Matching a desired elastic constant C13 within a set of crystals that contain lanthanum

The task is to find, among 10 crystals that contain lanthanum, a crystal whose elastic constant C13 is 70.1 GPa, allowing a deviation of 2.0 GPa. We calculate the candidates one after another with MACE-MPA-0 in MACE.

Before we begin, it is helpful to see the formation energy of each candidate. The values in the table come from earlier calculations.

```
candidate   structure  formation energy (eV/atom)
LaYSb2           R-3m                     −1.2227
Li3LaMn2       P6/mmm                      0.2484
La5YO9           P3m1                     −3.5935
LaYH2O2        P4/nmm                     −2.3557
LaCrSi         P4/nmm                     −0.3546
La4Hf3O12         R-3                     −3.6897
La2ZnGaNi8      P-6m2                     −0.3766
LaAlAsP          P3m1                     −0.5611
LaY3P4         I4/mmm                     −1.6007
LaSc2TiO6          R3                     −3.4393
```

Within crystals that contain lanthanum, earlier results show that the elastic constant C13 is mostly lower when the formation energy is higher. This observation guides the choice that follows.

Our starting candidate is Li3LaMn2, whose elastic constant C13 is found to be 18.3 GPa. The result lies below the target. We therefore turn to LaYH2O2, which has a lower formation energy of −2.3557 eV/atom, and obtain 68.7 GPa. We have found a suitable crystal: LaYH2O2, with 68.7 GPa. This took two runs altogether.